Using HISS in the unnamed code, we calculate the effective electron mass of one candidate after another from 17 crystals that contain copper until one comes within 0.030 mₑ of 0.571 mₑ.

Previous calculations provide the band gap of each candidate, and the table below gathers them together.

```
candidate            band gap (eV)
Ga2CuAgTe2S2 (C2)             1.88
YCuTe2 (I-42d)                2.35
MgCuAgSiSe4 (I-4)             2.40
Al2Cu2SeS3 (C2)               3.48
AlGa2Cu3O6 (C2/m)             3.84
MgCu2SiSe4 (I-42m)            2.62
CdCuAgGeTe4 (I-4)             0.99
Cu2HgSiS4 (I-42m)             2.25
Cu3P (ReO3 type)              1.60
Ga2CuAgTe2SeS (P1)            1.79
ZnInCuSe3 (Cm)                1.48
ScCuTe2 (I-42d)               2.18
ZnAlCuSe3 (Cm)                2.32
LaCuO2 (P6_3/mmc)             4.38
Cu2HgSiSe2S2 (Fmm2)           1.91
InCuO2 (R-3m)                 2.68
Cu2HgSiSe4 (I-42m)            1.51
```

Earlier results for crystals that contain copper show that those with a larger band gap mostly have a larger effective electron mass. This guides the choice of the next candidate.

The search begins with MgCu2SiSe4, for which the calculation gives 0.190 mₑ.

As the result lies below the target, the next choice is AlGa2Cu3O6, with a larger band gap of 3.84 eV. It gives 0.574 mₑ.

The result fits the target, so this is the crystal in question. In all, two runs were made.